The objective is to find, among 8 crystals that contain platinum, a crystal whose volume per atom is 11.38 Å³ within 0.20 Å³. Each candidate is calculated separately with MACE-MPA-0 in MACE.

For all candidates, the mean atomic mass is available in advance, as given in the following table.

```
candidate	structure	mean atomic mass (u)
Pd2Pt	P-3m1	136.0
NiPtAsI	P3m1	113.9
Al2PtRh	P4/mmm	88.0
Fe2Pd3Pt3	P4mm	127.0
Ti2NiPtSi2	Pmc2_1	67.6
Sc2PtSnO6	P-6m2	50.0
CoPtB	Ima2	88.3
Fe2CoNi2Pt3	Pmm2	109.2
```

For crystals that contain platinum, earlier results indicate that the volume per atom is mostly larger where the mean atomic mass is higher. This trend is used to select the next candidate.

Starting with Pd2Pt, the calculation yields a volume per atom of 15.49 Å³. To lower the result, the next crystal has a lower mean atomic mass: CoPtB, at 88.3 u. Its calculation gives 10.57 Å³. To raise the result, the next crystal has a higher mean atomic mass: Fe2CoNi2Pt3, at 109.2 u. Its calculation gives 13.23 Å³. The search is closed without a match. Based on the results obtained and the rule used to guide the search, the desired crystal should have a mean atomic mass between 88.3 u and 109.2 u, but none of the remaining candidates falls in that range. The closest result was that of CoPtB, at 10.57 Å³.